I am searching for the biaxial strain in the (001) plane that brings the mean nearest-neighbour distance of NbH (I4/mmm) to 1.919 Å, within 0.004 Å. Each run is a PBEsol calculation in VASP. For this, I am restricted to runs at -1.5, -0.75, 0, +0.75 and +1.5 %.

I started at 0 % and got 1.950 Å. Above target. One run is not enough to choose a direction, so next is +1.5 %, giving 1.921 Å. Good enough: the result is within tolerance, and I made two runs in total.